The maximum zone-centre phonon frequency without LO shift of 13 crystals that contain arsenic is calculated one by one with PET-OMAD-S in UPET until one comes within 20.00 cm⁻¹ of 348.21 cm⁻¹. The following table lists the candidates and their mean atomic masses, which are already known.

```
candidate,structure,mean atomic mass (u)
YInAs2N4,P-4m2,51.2
LaAsO4,I4_1/a,46.3
Al6GaBAs8,P-42m,52.6
Ca2As,I4/mmm,51.7
BaAgAs,P-6m2,106.7
B2SbAs,R3m,54.6
Ga5SbAs2P2,I-4m2,68.2
Ga2In5As7,R3m,88.4
Al3SbAs2,Imm2,58.8
AlIn2Sb2As,I-4m2,95.8
MgHfAs2,R-3m,88.2
Sc5GaAs6,P4/mmm,62.0
Ga3As2N,I-4m2,62.2
```

Since earlier results for crystals that contain arsenic show that those with a higher mean atomic mass mostly have a lower maximum zone-centre phonon frequency without LO shift, the mean atomic mass of each candidate offered a guide to where its maximum zone-centre phonon frequency without LO shift would lie. Starting with AlIn2Sb2As, the calculation gives 314.67 cm⁻¹. This is too low, so a crystal with a lower mean atomic mass is next: Ga2In5As7, whose mean atomic mass is 88.4 u. It gives 249.55 cm⁻¹. With Ga2In5As7, the result moved in the wrong direction, so the mean atomic mass does not fully determine the outcome. The search continues from here. With the value too low, a candidate with a lower mean atomic mass follows. MgHfAs2, whose mean atomic mass is 88.2 u, gives 224.50 cm⁻¹. The rule of thumb does not hold for MgHfAs2, whose result moved away from the target. Other factors besides the mean atomic mass play a part, and the search goes on. With the value too low, a candidate with a lower mean atomic mass follows. Ga5SbAs2P2, whose mean atomic mass is 68.2 u, gives 340.69 cm⁻¹. This matches the target of 348.21 cm⁻¹, so the search stops with this crystal.